Screening crystals that contain arsenic by mean nearest-neighbour distance

We look for a crystal among 11 crystals that contain arsenic whose mean nearest-neighbour distance is 2.67 Å, within 0.01 Å. The mean nearest-neighbour distance is calculated with SCAN+rVV10, using VASP 6.6.1, for one candidate after the other. For every candidate, the mean atomic mass is already known. It is given in the following table.

```
candidate  structure  mean atomic mass (u)
CdPbAs2        I-42d                 117.4
In3AsP2        I-4m2                  80.2
Ga3InAs4       P-43m                  78.0
InAs        wurtzite                  94.9
BeSnAs2        I-42d                  69.4
Mo3As2P        P-62c                  78.1
In2BiAs        P-4m2                 128.4
Al2GaAs3        Imm2                  58.1
Al5GaAs6       P-4m2                  54.5
AsS             C2/c                  53.5
Ga3AsP2        I-4m2                  57.7
```

We can narrow the search with a trend seen in earlier results for crystals that contain arsenic: those with a higher mean atomic mass mostly also have a larger mean nearest-neighbour distance.

1. A first calculation for Ga3AsP2 gives 2.38 Å.
2. The value falls short of the target, so we go to a higher mean atomic mass. For CdPbAs2 (mean atomic mass 117.4 u), the result is 2.65 Å.
3. From a linear estimate, a mean atomic mass of about 121.8 u should hit the target. Of the remaining crystals, In2BiAs is closest at 128.4 u, and its result is 2.73 Å.

The search ends without finding the crystal. As the rule guiding the search and the results so far suggest, its mean atomic mass should be between 117.4 u and 128.4 u. No candidate that has not yet been tried lies in this interval. Of the crystals computed, CdPbAs2 gave the closest value, 2.65 Å.